**Finding the biaxial strain in the (001) plane that gives WMo (Cmmm) a chosen volume per atom**

The target is a volume per atom of 15.394 Å³ for WMo (Cmmm), with a tolerance of 0.030 Å³. We vary the biaxial strain in the (001) plane and calculate each setting with EAM in LAMMPS. We can run the calculation at -3.6, -2.4, -1.2 and 0 %, and at no other setting.

A first run at -1.2 % yields 15.621 Å³. The result so far is too high, and stretching a crystal usually gives it more volume. On that basis the search continues with -2.4 %, which returns 15.391 Å³. The result lies within the tolerance, which completes the search after two runs. An interpolation between the runs suggests that exactly 15.394 Å³ lies at about -2.38 %.